At which biaxial strain in the (110) plane does the mean nearest-neighbour distance of FeNi (P4/mmm) reach 2.4596 Å, within 0.0006 Å? Calculations with PBEsol in the unnamed plane-wave code answer this. The available runs use 0, +1, +2 and +3 %, and nothing lies in between.

The first run, at 0 %, gives 2.4671 Å. The search starts at the end of the available range, but the value there is too high. As a result, every remaining candidate lies on one side, and +2 % comes next. It yields 2.4595 Å. With this value inside the tolerance, no further run is needed.